We want to find the biaxial strain in the (001) plane at which Ge3Sb2Te3Se3 (C2/m) has a density of 6.099 g/cm³, within 0.010 g/cm³. To find it, we use calculations with LDA, carried out in CP2K. Calculations are available only at the following settings: 0, +0.8, +1.6 and +2.4 %.

The first run, at 0 %, gives 6.259 g/cm³. The value so far is too high. Since stretching a crystal usually lowers its density, the next setting should lie on the side this indicates, so we try +0.8 %. It gives 6.194 g/cm³. Taking the last two runs and joining them with a straight line, we expect the target at roughly +1.97 %. The closest available setting, +1.6 %, gives 6.129 g/cm³. The direction was right, but the step was too small. A run further on, at +2.4 %, gives 6.065 g/cm³. The target of 6.099 g/cm³ lies between the results for +1.6 % and +2.4 %, which are neighbouring settings, but neither result is within the tolerance. The closer of the two is +1.6 %, at 6.129 g/cm³. A straight line between the two results reaches the target at about +1.97 %.